Finding the share of Mg replaced by Ca at which MgSe (rock salt) reaches a set transverse speed of sound

At which share of Mg replaced by Ca does the transverse speed of sound of MgSe (rock salt) reach 2.98 km/s, within 0.01 km/s? I answer this with PBEsol calculations in VASP 6.6.1. The available settings are 0, 25, 50, 75 and 100 %. I cannot run the calculation at any other value.

The run at 25 % comes first and gives 3.12 km/s. Since the result is too high and one point does not show the direction, I add a run at 75 %. It yields 3.00 km/s.

The last step went the right way but not far enough, so I run further on at 100 %. It gives 2.98 km/s. The run at 100 % meets the target of 2.98 km/s with 2.98 km/s, after three runs in total.